Among 9 crystals of space group R3m that contain nitrogen, the search is for a crystal with an effective electron mass of 0.198 mₑ, within 0.010 mₑ, and the candidates are taken one by one and calculated with mBJ using VASP. The geometries were not relaxed anew here, but taken from an earlier relaxation with PBEsol.

Earlier calculations have already provided the minimum direct gap for every candidate, and these values are collected below.

| candidate | minimum direct gap (eV) |
|---|---|
| InBN2 | 1.55 |
| Al2GaIn2N5 | 1.69 |
| ScBN2 | 3.66 |
| AlBAsN | 1.46 |
| Al3Ga4N7 | 3.43 |
| AlGaIn2N4 | 1.29 |
| Al2Ga2InN5 | 1.90 |
| GaBN2 | 4.17 |
| Ge2SnN4 | 2.12 |

For crystals of space group R3m that contain nitrogen, earlier results indicate that a larger minimum direct gap mostly comes with a larger effective electron mass. This relation is used to direct the search.

The first candidate is Al3Ga4N7, and its effective electron mass is calculated to be 0.289 mₑ.

The result is too high, so a candidate with a smaller minimum direct gap is needed, and Ge2SnN4, at 2.12 eV, gives 0.192 mₑ.

This crystal thus meets the target of 0.198 mₑ, which concludes the search.